We search for the pressure that brings the density of Ba2CdTeS6 (I4/m) to 4.97 g/cm³, within 0.02 g/cm³, using LDA calculations in SIESTA 5.4.2. Calculations are available only at 0, 1.5, 3 and 4.5 GPa.

The first run, at 0 GPa, gives 4.63 g/cm³. As the value is too low and pressure raises the density, the next run uses 3 GPa. The result is 4.86 g/cm³. The last two runs, joined by a straight line, point to about 4.4 GPa. The nearest setting, 4.5 GPa, gives 4.96 g/cm³. With the target of 4.97 g/cm³ met within tolerance, no further run is needed. The search took three runs.

The runs described above are collected below in the order performed.

| pressure (GPa) | density (g/cm³) |
|---|---|
| 0 | 4.63 |
| 3 | 4.86 |
| 4.5 | 4.96 |